The question here is which strain along [100] under uniaxial stress gives Ta3VO10 (Pm) a density of 6.60 g/cm³, within 0.01 g/cm³. It is answered by a series of PBE calculations in VASP 6.6.1. Calculations are available only at the settings -2, -1, 0, +1 and +2 %.

At 0 %, the first calculation yields 6.51 g/cm³.

It is established that stretching a crystal usually lowers its density. Since the value so far is too low, the search moved to -2 %, where the calculation gave 6.59 g/cm³.

This meets the target of 6.60 g/cm³ within the tolerance, and the search concludes after two runs.